For ZrHfSe4 (single layer), I determine with PBEsol calculations in FLEUR MaX-R8.1 the share of Se replaced by S at which the band gap comes to 0.703 eV within 0.030 eV. All structures were relaxed with PBE prior to the calculations reported here. The settings available to me were 0, 37.5, 62.5, 75 and 100 %, and I have no results in between.

At 0 %, the first calculation yields 0.455 eV. I began at an extreme of the setting range and obtained a value below the target. That left settings on one side only, and I continued with 62.5 %, which yielded 0.708 eV. This is close enough to 0.703 eV to meet the tolerance, and I stopped there. I estimate by interpolation between the runs that 0.703 eV exactly is reached at about 61.3 %.